This study addressed the pressure required for a volume per atom of 25.7 Å³ in MgI2 (CdI2 type), within 0.4 Å³. The volume per atom was calculated with PBE+D3(BJ) using the unnamed plane-wave code. Only the settings 0, 0.3, 0.7, 1.5, 3, 5, 7.5 and 10 GPa were available for the calculations.

The first run, at 0 GPa, gave 33.5 Å³. Because pressure lowers the volume per atom and the last result was too high, the search proceeded to 3 GPa. This run gave 29.8 Å³. A linear estimate from the last two runs placed the target near 6.32 GPa. The run at 7.5 GPa, the closest available setting, yielded 27.1 Å³. A linear estimate based on the last two runs gave about 9.83 GPa, and the next calculation was made at the nearest setting, 10 GPa. It gave 26.0 Å³. This value fell within the tolerance, so the search was concluded after four runs.